**What biaxial strain in the (11-20) plane brings Cu (hcp) to the wanted strain normal to the plane**

Problem: find the biaxial strain in the (11-20) plane for which the strain normal to the plane of Cu (hcp) is -1.077 %, within 0.200 %. Method: calculations with PBE, carried out in SIESTA. Calculations can only be carried out at the following settings: -2.4, -1.2, +1.2 and +2.4 %.

At -1.2 %, the first calculation gives 1.422 %. The value so far is too high. Since a crystal that is stretched in a plane usually gets thinner across it, the next setting to try is +2.4 %, which gives -1.972 %.

A straight line through the last two runs reaches the target at about +1.5 %. The nearest available setting is +1.2 %, which gives -0.991 %. This is within the tolerance of the target, so the search ends here.

The table below lists every run described above, in the order in which it was made.

<table>
<tr><th>strain (%)</th><th>normal strain (%)</th></tr>
<tr><td>-1.2</td><td>1.422</td></tr>
<tr><td>2.4</td><td>-1.972</td></tr>
<tr><td>1.2</td><td>-0.991</td></tr>
</table>